Among 10 crystals that contain aluminium, which one has an effective electron mass of 0.57 mₑ, within 0.02 mₑ? Calculations with RPBE in GPAW check one candidate at a time. All structures had been relaxed with PBEsol first. That is a different method from the one used here. Each candidate has a known minimum direct gap from earlier calculations. See the table.

| candidate | minimum direct gap (eV) |
|---|---|
| AlGa3In2N6 (P31m) | 1.36 |
| AlInP2 (P3m1) | 1.78 |
| YAlInN3 (P2_1) | 2.31 |
| Sc2AlGaO6 (P-6m2) | 3.50 |
| InAlSb2 (P3m1) | 0.57 |
| AlInBN3 (P2_1) | 2.59 |
| ScAl2B3N6 (P31m) | 3.70 |
| InAlN2 (P3m1) | 1.00 |
| AlGa2P2N (Imm2) | 0.51 |
| YAlN2 (C2) | 2.30 |

The rule for crystals that contain aluminium is simple. A larger minimum direct gap mostly comes with a larger effective electron mass. So minimum direct gap guides the search. The first candidate is YAlInN3. Its effective electron mass comes out as 0.39 mₑ. That is too low. So a crystal with a larger minimum direct gap is next: AlInBN3, with 2.59 eV. It gives 0.37 mₑ. The result for AlInBN3 moved away from the target. This goes against the rule of thumb. So the minimum direct gap is not all that counts. The search goes on. As the result falls short of the target, Sc2AlGaO6, with a larger minimum direct gap of 3.50 eV, is calculated next and gives 0.57 mₑ. This meets the target. Sc2AlGaO6 has 0.57 mₑ.